Target band gap of Sr2IBrCl2 (R3m): scan over biaxial strain in the (0001) plane

This search looked for the biaxial strain in the (0001) plane at which Sr2IBrCl2 (R3m) had a band gap of 4.339 eV, within 0.008 eV. All runs used PBE in GPAW. The available settings were 0, +1.2, +2.4 and +3.6 %, and no runs were made at other values.

The first run, at 0 %, gave 4.277 eV. The first result, obtained at the end of the available range, was too low. Only one direction was left to search, and +1.2 % was tried next. It gave 4.335 eV. This met the requirement, and no further runs were made.